The task is to find, among 8 crystals of space group P2, a crystal with a band gap of 3.32 eV to within 0.10 eV. Each candidate is calculated in turn with r2SCAN in VASP. The calculations start from structures that had already been relaxed with PBEsol.

The candidates and their known mean atomic mass are listed below.

```
candidate	mean atomic mass (u)
Ge2Sb	89.0
Hf2TiTaO8	59.5
LaYTa2O8	59.8
HfMn3Fe3Ge6	72.8
Hf2TiVO8	48.6
AuPdSn6Bi2	143.4
Hf2TiNbO8	52.1
ZrHfTi2O8	41.1
```

Previous results for crystals of space group P2 suggest that their band gap mostly falls as the mean atomic mass rises, being smaller where the mean atomic mass is higher. This relation guided which candidates were tried.

The search starts with Hf2TiVO8, for which the band gap is 0.68 eV. This is too low, so a crystal with a lower mean atomic mass comes next: ZrHfTi2O8, whose mean atomic mass is 41.1 u. It gives 3.27 eV. Since this result lies within the tolerance, the crystal is the one sought, and no further candidates were needed.